## Finding the share of Se replaced by S that gives ZrHf2Se6 (single layer) the ionisation energy we want

We run VASP with PBEsol on ZrHf2Se6 (single layer) and change the share of Se replaced by S until the ionisation energy lands on 5.470 eV, within 0.040 eV. Here the calculations cover 0, 33.3, 66.7, 83.3 and 100 % and no other settings.

At 100 %, our first calculation gives 6.315 eV. Starting at an end of the range, we get a value that is too high. That leaves one direction to search in. 83.3 % comes next and gives 6.043 eV. We take a linear estimate through the last two runs: about 48 %. The nearest available setting, 33.3 %, gives 5.634 eV. Fitting a straight line to the last two results, we land at roughly 13 %. The closest setting is 0 %, and there we get 5.477 eV. That is within the tolerance, so we stop here after four runs.